### Search over strain along [001] under uniaxial stress for a target minimum direct gap in Sr2NbAlO6 (P4/mmm)

Calculations with LDA in VASP 6.6.1 were used to determine at which strain along [001] under uniaxial stress the minimum direct gap of Sr2NbAlO6 (P4/mmm) comes to 1.15 eV, within 0.01 eV. The geometries were taken from an earlier relaxation with HSE06. Runs are available at -2, -1, 0, +1 and +2 % and at no other settings, which means the setting in question can only be one of these.

The search begins at 0 %, where the result is 1.19 eV. As the result is too high and the direction of change is not yet known, the next run is placed at −2 %, which yields 1.11 eV. A straight line through the last two runs reaches the target at about −1.0 %, so the nearest available setting, −1 %, is taken next and gives 1.15 eV. Since the value is within the tolerance, the search ends at this run, having used three runs in total.